We seek the biaxial strain in the (0001) plane at which MoN (NiAs type) has a density of 9.22 g/cm³ (tolerance 0.01 g/cm³). The density is calculated with PET-OMAD-S, using UPET. We may carry out runs at -1, -0.5, 0, +0.5 and +1 % and at no intermediate or additional settings.

At 0 % the result is 9.34 g/cm³. The current result is too high. Given that stretching a crystal usually lowers its density, +0.5 % is the sensible next choice, and it yields 9.28 g/cm³. A straight line through the two latest results meets the target near +1.00 %, so the next run is at +1 %: 9.22 g/cm³. That is close enough to the target, so we stop here.